Task: find the strain along [0001] under uniaxial stress at which the density of states near the Fermi level of Ti3Co3Si2Ge (P-6) reaches 0.756 states/eV per atom, within 0.010 states/eV per atom. Calculations use PBEsol in VASP. We can run at -1.5, 0, +1.5 and +3 % and at no other setting.

Run 1 at 0 % gives 0.776 states/eV per atom. That is too high. One run does not show which way to go, so a second run is made at +3 %. It gives 0.684 states/eV per atom.

The results at 0 % and +3 % bracket the target. We run at +1.5 %. Result: 0.722 states/eV per atom. No setting meets the tolerance. The target 0.756 states/eV per atom lies between the results for 0 % and +1.5 %, two neighbouring settings. Neither is close enough. The nearest is 0 %, with 0.776 states/eV per atom. A straight line between the two results reaches the target at about +0.6 %.